Target: a net spin moment per atom of 1.982 μB, within 0.070 μB. Candidates: 16 films that contain iron. Each is calculated with PBE in SIESTA, one at a time. The geometries used here come from a prior PBEsol relaxation.

The density of states near the Fermi level of each candidate is known from earlier calculations:

```
candidate          crystal structure                    film  DOS within 0.2 eV of the Fermi level (states/eV per atom)
FeCoNi(010)                     Imm2                   7.0 Å                                                       1.15
CsFe2SiAs(100)                  I4mm                   7.3 Å                                                       0.76
Fe2Co3Ni(110)                   Pmm2                   8.1 Å                                                       1.08
Mn2Fe3Ni5B10(010)                  –  7 Å, Mn at the surface                                                       0.54
CrFeTe2(10-10)                 P-3m1                   3.5 Å                                                       0.57
AlFe2Co(110)                  P4/mmm                   5.7 Å                                                       1.04
Fe3Pt3Ge2(111)                     –  8 Å, Pt at the surface                                                       0.64
Fe3Pt(111)                Cu3Au type                   6.4 Å                                                       1.22
FePt(101)                     P4/mmm                  17.5 Å                                                       0.74
KFe2As2(101)                  I4/mmm                   7.1 Å                                                       0.77
V2FeRu(110)                   P4/mmm                   8.3 Å                                                       1.07
FeNi(11-20)                  WC type                   6.2 Å                                                       1.01
FePd(11-20)                     R-3m                   4.0 Å                                                       0.95
FeCo2(0001)                    P-3m1                  12.1 Å                                                       1.20
AlFeCo2(010)                       –  8 Å, Al at the surface                                                       0.90
MnFeCo2(010)                    Imm2                   6.0 Å                                                       1.03
```

The choice is guided by earlier results for films that contain iron. In these, the net spin moment per atom is mostly larger where the density of states near the Fermi level is higher.

We start with CrFeTe2(10-10), which gives 1.492 μB. Too low. Next is FePt(101), whose density of states near the Fermi level is higher at 0.74 states/eV per atom. The result is 1.664 μB. A straight line through the last two results puts the target at a density of states near the Fermi level of about 1.05 states/eV per atom. Of those left, AlFe2Co(110) is nearest, with 1.04 states/eV per atom. It gives 1.583 μB. Contrary to the rule of thumb, the result for AlFe2Co(110) moved away from the target. The density of states near the Fermi level is not the only factor here. We go on. To bring the value up, a crystal with a higher density of states near the Fermi level is chosen. This is FeCo2(0001) (1.20 states/eV per atom), which gives 1.949 μB. This meets the target of 1.982 μB. The search ends here.